Determination of the biaxial strain in the (100) plane that gives AlAg2Pt2As (P4mm) the required in-plane stress

At which biaxial strain in the (100) plane does AlAg2Pt2As (P4mm) attain an in-plane stress of 0.79 GPa, within a tolerance of 0.10 GPa? Calculations with PBEsol in VASP are used to answer this. Runs can be carried out at -1, -0.5, +0.5 and +1 % only.

The first run, at -0.5 %, gives -0.50 GPa.

At this stage the result is too low. It is known that more stretching needs more tensile stress. The search therefore moves to +0.5 %, where the calculated value is 0.52 GPa.

The last step went in the right direction but not far enough, so the next run is made further on, at +1 %. It gives 1.02 GPa.

Since +0.5 % and +1 % are neighbours and their results fall on either side of 0.79 GPa without meeting the tolerance, no further setting remains to be tried. Of the two, +1 % comes closest, with 1.02 GPa. Interpolating linearly gives an estimate of about +0.77 %.

The table below lists each of the runs described above in the sequence in which they were carried out.

| strain (%) | in-plane stress (GPa) |
|---|---|
| -0.5 | -0.50 |
| 0.5 | 0.52 |
| 1 | 1.02 |